# Finding the strain along [001] under uniaxial stress that gives Ti6AuIr (Pm-3) a target density

For Ti6AuIr (Pm-3), the strain along [001] under uniaxial stress is changed until the density comes to 8.94 g/cm³, within 0.01 g/cm³. Method: PBEsol. Program: GPAW 26.7.0. Runs are available only at -1.5, 0, +1.5 and +3 %.

At +3 %, the first run gives 8.89 g/cm³. The value so far is too low. Since stretching a crystal usually lowers its density, the next setting is 0 %. It gives 8.99 g/cm³. By a straight line through the last two results, the target lies near +1.5 %. So the next run is at +1.5 %. It gives 8.94 g/cm³. That is close enough to 8.94 g/cm³. Search done after three runs.